The search asks which of 12 crystals of space group F-43m has a maximum zone-centre phonon frequency without LO shift of 174.49 cm⁻¹, within 20.00 cm⁻¹. The maximum zone-centre phonon frequency without LO shift is calculated with PBEsol in the unnamed code, one candidate at a time. For each candidate, the mean nearest-neighbour distance is already available from earlier calculations and is collected in the table that follows.

```
candidate  mean nearest-neighbour distance (Å)
TiNi4PbO8                                1.946
GaFe2Co                                  2.441
HfTiAl4                                  2.736
TiNi4SiO8                                1.823
TiNi4SnO8                                1.945
TiNi4GeO8                                1.878
MnAlFePt                                 2.545
Fe2CoGe                                  2.439
Fe2RuSn                                  2.620
InCuAgPd                                 2.730
TaAlWMo                                  2.737
AlAgPtRu                                 2.667
```

Among crystals of space group F-43m, earlier results indicate that a larger mean nearest-neighbour distance mostly goes with a lower maximum zone-centre phonon frequency without LO shift, so the search was steered by the mean nearest-neighbour distance of each candidate.

1. For GaFe2Co, the first crystal tried, the result is 272.00 cm⁻¹.
2. Being above the target, this calls for a larger mean nearest-neighbour distance. The next candidate is therefore Fe2RuSn, whose mean nearest-neighbour distance of 2.620 Å leads to 232.95 cm⁻¹.
3. To bring the value down, the search turns to InCuAgPd, which has a larger mean nearest-neighbour distance of 2.730 Å. Its result is 176.31 cm⁻¹.

With this the search ended, since this crystal meets the target of 174.49 cm⁻¹, after three runs in total.